Calculations with r2SCAN in VASP are used to locate the biaxial strain in the (11-20) plane at which Zn2SiSnO6 (R3) has a band gap of 2.513 eV, within 0.020 eV. Calculations are available only at 0, +1, +2 and +3 %.

The search starts at 0 %, where the result is 2.819 eV. A value that is too high at the extreme setting of the range leaves only one direction open. The search continued with +2 % and obtained 2.512 eV. The result is close enough to 2.513 eV to lie within the tolerance, so the search stops here. By interpolation between the runs, the setting for exactly 2.513 eV is about +1.99 %.